## Searching among crystals of three elements for a chosen refractive index at 589 nm

The task is to find, among 10 crystals of three elements, a crystal with a refractive index at 589 nm of 1.99, within 0.05. We calculate the refractive index at 589 nm for one candidate after another, with mTASK in VASP. The crystal structures were not relaxed with the same method. That step had already been done with r2SCAN.

Before starting, it helps to recall the band gap of the candidates, known from earlier calculations:

| candidate | structure | band gap (eV) |
|---|---|---|
| CdSnP2 | P-4m2 | 1.0 |
| CdSiP2 | P-4m2 | 1.3 |
| CdHg3S4 | Pm-3m | 0.0 |
| Cd3HgS4 | Pm-3m | 0.0 |
| ZnGeO3 | R3c | 3.2 |
| CsPbI3 | Cmcm | 3.7 |
| CdPbP2 | P-4m2 | 0.0 |
| CdGeP2 | P-4m2 | 0.6 |
| ZnSiO3 | R3c | 5.7 |
| CdHgS2 | P4/mmm | 0.0 |

Among crystals of three elements, a larger band gap has mostly gone together with a lower refractive index at 589 nm in earlier results. This helps us decide which candidate to try next.

For CdGeP2, the first crystal we calculate, the refractive index at 589 nm is 3.02.

We are above the target, and a crystal with a larger band gap comes next: CsPbI3, at 3.7 eV. Its result is 2.00.

With 2.00, CsPbI3 meets the target of 1.99. In total, two runs were needed.